# A target minimum direct gap among crystals of space group R3m

Which of 10 crystals of space group R3m has a minimum direct gap of 2.359 eV, within 0.100 eV? We calculate the minimum direct gap for one candidate at a time, with HSE06@PBE in GPAW 26.7.0. We take the structures as relaxed with r2SCAN. For all candidates the mean atomic mass is known in advance. Here it is:

| candidate | mean atomic mass (u) |
|---|---|
| TlGeI3 | 132 |
| Ca2TeSe | 72 |
| Rb4CdAsP | 80 |
| MgGeN2 | 31 |
| CdZnS2 | 60 |
| BeCd3SeS3 | 65 |
| Ba3AsPO8 | 50 |
| MgCdSe2 | 74 |
| Cs3RbLi2In2Cl12 | 58 |
| Au3AsS3 | 109 |

The choice follows a trend from earlier results for crystals of space group R3m: a higher mean atomic mass mostly comes with a smaller minimum direct gap. MgCdSe2 goes first. It gives 2.136 eV. The result lies below the target. The next candidate needs a lower mean atomic mass. We take BeCd3SeS3 (65 u) and get 2.408 eV. So this crystal is the one we want. The search ends.